At what share of In replaced by Ga does the band gap of AlIn3O6 (R3) reach 1.7 eV, to within 0.1 eV? We answer this with calculations using PBEsol in ABINIT 10.8.3. The runs are restricted to 0, 33.3, 66.7 and 100 %, and no other settings can be used.

The first calculation is made at 66.7 % and gives 2.7 eV. That value is too high, but a single run does not show in which direction to move. A second run at 100 % gives 3.4 eV. A linear estimate from the last two runs puts the target at about 19 %. The nearest setting we can use is 33.3 %, giving 2.2 eV. From a straight line through the two most recent points, the target lies near 6 %. At 0 %, the nearest available setting, the result is 1.7 eV. As this falls within the tolerance, we stop the search, having made four runs in total.